The aim of this part of the work was to locate the biaxial strain in the (001) plane for which the maximum zone-centre phonon frequency without LO shift of CoSi (P2_13) equals 508.9 cm⁻¹ within a tolerance of 3.0 cm⁻¹. The calculations were carried out with PBEsol in VASP 6.6.1. Since runs are possible only at -4.5, -3, -1.5 and 0 %, the answer is restricted to these values.

The first calculation, at −3 %, gives 483.1 cm⁻¹. Being too low, this result called for a second run to establish the direction of change. At 0 %, we obtain 440.5 cm⁻¹.

From a linear estimate through the previous two runs, the target should lie at about −4.8 %. The closest setting that can be used is −4.5 %, and it gives 507.9 cm⁻¹. This is close enough to the target of 508.9 cm⁻¹ to fall within the tolerance, which ended the search.